Finding a crystal with a chosen surface energy among films with (100) faces that contain phosphorus

Which of 9 films with (100) faces that contain phosphorus has a surface energy of 0.88 J/m², within 0.01 J/m²? To find out, I calculated the surface energy for one candidate at a time. I used PET-MAD-S 1.6+D3(BJ) in UPET.

Earlier calculations give the mean nearest-neighbour distance for every candidate. We collect them in the following table.

| candidate | crystal structure | film | mean nearest-neighbour distance (Å) |
|---|---|---|---|
| GaRu2P(100) | P2_1 | 14.1 Å | 2.318 |
| BaZnPF(100) | P4/nmm | 6.3 Å | 2.446 |
| Al2GaP3(100) | I-4m2 | 5.8 Å | 2.325 |
| AlGa2P3(100) | I-4m2 | 3.9 Å | 2.286 |
| Al5As3P2(100) | I-4m2 | 4.0 Å | 2.340 |
| In3As2P(100) | I-4m2 | 8.5 Å | 2.572 |
| Ga3As2P(100) | Pmn2_1 | 5.9 Å | 2.381 |
| Al2BAsP2(100) | I-4m2 | 7.3 Å | 2.179 |
| Al2GaAs2P(100) | Imm2 | 8.0 Å | 2.368 |

The choice of candidate follows earlier results. For films with (100) faces that contain phosphorus, the surface energy mostly falls as the mean nearest-neighbour distance rises.

1. The search begins with Al2BAsP2(100). Its surface energy is 1.03 J/m².
2. The value lies above the target. A crystal with a larger mean nearest-neighbour distance is therefore next. This is AlGa2P3(100), at 2.286 Å. The result is 0.89 J/m².

The result lies within the tolerance. This crystal is the answer, found after two runs.